We searched for the biaxial strain in the (11-20) plane at which B2SbAs (R3m) had a minimum direct gap of 0.78 eV, allowing a deviation of 0.03 eV. All runs used PBEsol in VASP 6.6.1. We restricted ourselves to 0, +1.5, +3 and +4.5 %, because no calculations could be carried out at any other setting.

The first run, at 0 %, gave 1.38 eV. We had started at one end of the range, and the result there was already too high. Because no setting lay further out on that side, the search could only continue in the other direction. The next run used +3 % and returned 1.00 eV. We drew a straight line through the last two results. It crossed the target at about +4.7 %, so we ran the nearest available setting, +4.5 %, and got 0.77 eV. This met the target of 0.78 eV within the tolerance, so we stopped.